**Target surface energy among films with (10-10) faces**

This page records a search among 14 films with (10-10) faces for a surface energy of 1.482 J/m², with a tolerance of 0.080 J/m². Each candidate is calculated in turn with PBEsol in GPAW. Earlier calculations give the following mean nearest-neighbour distances for the candidates.

| candidate | crystal structure | film | mean nearest-neighbour distance (Å) |
|---|---|---|---|
| TaC(10-10) | P6_3mc | 11.8 Å | 2.041 |
| FeCo(10-10) | R-3m | 5.0 Å | 2.405 |
| NiBi(10-10) | NiAs type | 10.7 Å | 2.596 |
| In3Ni2(10-10) | P-3m1 | 7.5 Å | 2.531 |
| Co2Cu(10-10) | P-3m1 | 4.3 Å | 2.332 |
| CdS(10-10) | NiAs type | 6.6 Å | 2.647 |
| TiMoN2(10-10) | P-3m1 | 4.9 Å | 2.033 |
| AlF3(10-10) | R-3c | 5.7 Å | 1.707 |
| AlAs(10-10) | wurtzite | 6.9 Å | 2.411 |
| Na3P(10-10) | P6_3/mmc | 4.3 Å | 2.645 |
| Ti2CO(10-10) | R-3m | 3.5 Å | 1.976 |
| CuSn(10-10) | NiAs type | 14.2 Å | 2.564 |
| Zn(10-10) | hcp | 11.3 Å | 2.586 |
| CoPdSn2(10-10) | P-3m1 | 13.6 Å | 2.564 |

For films with (10-10) faces, previous results suggest that the surface energy is usually lower when the mean nearest-neighbour distance is larger. This steers the search.

We start with Co2Cu(10-10), which gives 2.606 J/m².

Since the value is too high, a crystal with a larger mean nearest-neighbour distance comes next. That is CdS(10-10), at 2.647 Å, and it yields 0.505 J/m².

The linear estimate from the last two results is a mean nearest-neighbour distance of about 2.501 Å. The closest remaining candidate is In3Ni2(10-10), at 2.531 Å, which gives 1.454 J/m².

This is the crystal we were looking for, so the search ends here.